Of 11 crystals that contain yttrium, the one whose band gap equals 0.853 eV to within 0.200 eV is to be identified. Calculations are done singly, with PBE using SIESTA 5.4.2. For all candidates, the mean atomic mass is available in advance. The values are as follows.

| candidate | structure | mean atomic mass (u) |
|---|---|---|
| Y4HfTi2SnO14 | C2/m | 44.21 |
| YNi | Pnma | 73.80 |
| YAlGe | I4_1md | 62.84 |
| KYF4 | R-3m | 34.00 |
| YSc2Al2Sb5 | R3m | 84.16 |
| YAlN2 | P3m1 | 35.98 |
| LaYSc2O6 | R32 | 41.37 |
| Y2ScInN4 | Cm | 49.20 |
| YBiH2O4 | Pm | 45.49 |
| YGaN2 | I4_1/amd | 46.66 |
| YSc3AlGaN6 | C2 | 33.71 |

Earlier results for crystals that contain yttrium show that those with a higher mean atomic mass mostly have a smaller band gap. This trend guides the choice of candidates here.

First, Y4HfTi2SnO14 was calculated, giving 2.985 eV. The result exceeds the target. The next candidate is therefore YAlGe, whose mean atomic mass is higher at 62.84 u. Its result was 0.000 eV. The result falls short of the target. The next candidate is therefore Y2ScInN4, whose mean atomic mass is lower at 49.20 u. Its result was 0.946 eV. This identifies the crystal in question, and no further candidates were examined.